### Locating the biaxial strain in its plane at which Sn4TeSe3 (single layer) attains a target effective hole mass

The aim is to find the biaxial strain in its plane that brings the effective hole mass of Sn4TeSe3 (single layer) to 0.314 mₑ with a tolerance of 0.005 mₑ. Calculations are carried out at the GLLB-SC level in GPAW. The geometries used here were obtained from earlier relaxations with HSE06. The search is restricted to the discrete settings 0, +0.75, +1.5 and +2.25 %.

The search begins at 0 %, where the value is 0.207 mₑ. The starting setting lay at the end of the available range and produced a value that was too low. Only settings on one side are thus admissible, and +1.5 %, tested next, gives 0.275 mₑ. A linear estimate from the two latest runs gives approximately +2.36 %. Running at the nearest available setting, +2.25 %, yields 0.315 mₑ. The search is complete: +2.25 % gives 0.315 mₑ, meeting the target after three runs.